**A target density of states near the Fermi level among crystals of the Cu3Au type**

Goal: among 8 crystals of the Cu3Au type, one with a density of states near the Fermi level of 0.75 states/eV per atom, within 0.03 states/eV per atom. The density of states near the Fermi level is calculated per candidate with PBE in VASP 6.6.1. The crystal structures were relaxed with PBEsol before these calculations.

For guidance we use the mean atomic mass, which is known for all candidates:

\begin{tabular}{lr}
\hline
candidate & mean atomic mass (u) \\
\hline
Sc3In & 62.4 \\
NiMo3 & 86.6 \\
Co3Mo & 68.2 \\
Al3Cu & 36.1 \\
La3Mg & 110.3 \\
CuRu3 & 91.7 \\
TiZn3 & 61.0 \\
ZnPt3 & 162.7 \\
\hline
\end{tabular}

The search is guided by earlier results for crystals of the Cu3Au type: where the mean atomic mass is higher, the density of states near the Fermi level is mostly higher too.

The search begins with CuRu3, which gives 1.40 states/eV per atom.

This is too high, so the next candidate has a lower mean atomic mass: TiZn3, with 61.0 u. It gives 0.77 states/eV per atom.

This is the crystal the search was looking for.